Problem: at which biaxial strain in the (0001) plane does the density of Mn3CdTe4 (R3m) reach 4.868 g/cm³, within 0.006 g/cm³? We answer this with calculations using PBE in VASP 6.6.1. Runs are possible only at the settings 0, +0.8, +1.6 and +2.4 %.

A first calculation at 0 % yields 4.909 g/cm³. Physics helps here: stretching a crystal usually lowers its density. The current value is too high. So we move to +1.6 %. Its result is 4.825 g/cm³. From the last two points, a straight line predicts the target at roughly +0.78 %. We choose +0.8 %, which is closest. The result is 4.867 g/cm³. The result agrees with the target 4.868 g/cm³ within the tolerance. We stop after three runs.